For Ge2SiN4 (Cc), I want the shear strain between [100] and [010] that puts the band gap at 2.34 eV, within 0.01 eV. The runs use PBEsol in SIESTA 5.4.2. The calculations start from structures previously relaxed with PBE. Only the settings 0, +1.2, +2.4 and +3.6 % can be calculated here.

Starting at 0 %, I get 2.41 eV. At the extreme setting used first, the computed value is too high. The remaining settings lie on a single side, and +1.2 % is taken next. It gives 2.39 eV. From a straight line through the last two points, the target should lie at about +4.2 %. The closest setting I can use is +3.6 %, and it gives 2.26 eV. A linear estimate from the last two runs puts the target near +2.1 %, so I run at +2.4 %, the closest available setting. It gives 2.33 eV. That is close enough to the target of 2.34 eV, and the search ends here.